## Which of the crystals of space group C2 that contain sulfur has the wanted band gap

There are 13 crystals of space group C2 that contain sulfur to choose from. The aim is a band gap of 1.046 eV, within 0.070 eV. Candidates are calculated one after the other with PBEsol in VASP. The table below gives the mean nearest-neighbour distance of each candidate, taken from earlier calculations.

```
candidate,mean nearest-neighbour distance (Å)
Zn6Te4SeS,2.478
Zr2HfTiS6O2,2.201
Tl2Fe2Ni2Te3S,2.512
ZrSeS,2.589
ZnHgPbS3,2.484
Ag4SiGePb2S8,2.320
SiSnS4,2.200
Sn2Pb3Te3SeS,3.016
Sn4Pb6Te6Se3S,3.040
ZnAu2SiSe2S2,2.286
SiGeS2O2,1.856
Sc2Cu2SeS3,2.339
HfSn3Se2S6,2.555
```

For crystals of space group C2 that contain sulfur, earlier results indicate that the mean nearest-neighbour distance and the band gap tend to move in opposite directions. This informs which candidate to try. The search starts with HfSn3Se2S6, which gives 0.209 eV. The result lies below the target. We therefore turn to a crystal with a smaller mean nearest-neighbour distance: SiSnS4, at 2.200 Å. Its value is 1.626 eV. A straight line through the last two results puts the target at a mean nearest-neighbour distance of about 2.345 Å. Of the remaining candidates, Sc2Cu2SeS3 comes nearest, at 2.339 Å. It gives 1.101 eV. This crystal meets the requirement, and the search ends.